The aim is to find which of 9 crystals that contain carbon has a density of 1.87 g/cm³ within 0.30 g/cm³. Calculations with r2SCAN+rVV10 in the unnamed code treat the candidates one after the other. For every candidate, the mean atomic mass is already known and appears in the table below.

| candidate | structure | mean atomic mass (u) |
|---|---|---|
| TaSnPbC | R3m | 129.72 |
| TaWC | P3m1 | 125.60 |
| Si4Ge4Pb3C3 | R3m | 75.75 |
| MgC2 | rutile | 16.11 |
| Si7C9 | Pmm2 | 19.04 |
| Ti2CO2 | I4/mmm | 27.95 |
| KCSN | Pbcm | 24.29 |
| Si3Ge2Sn2C3 | R3m | 50.30 |
| Co2C | Pnnm | 43.29 |

In earlier results for crystals that contain carbon, crystals with a higher mean atomic mass mostly show a higher density. The search relies on this trend. The search begins with Si4Ge4Pb3C3, which yields 6.60 g/cm³. Since the result is too high, the next candidate has a lower mean atomic mass. Ti2CO2 (27.95 u) gives 3.69 g/cm³. A lower mean atomic mass should lower the result, so we calculate Si7C9, with 19.04 u, and find 2.38 g/cm³. This is too high, so we turn to a crystal with a lower mean atomic mass: MgC2, with a mean atomic mass of 16.11 u, gives 2.12 g/cm³. This makes it the crystal sought, and the search stops here.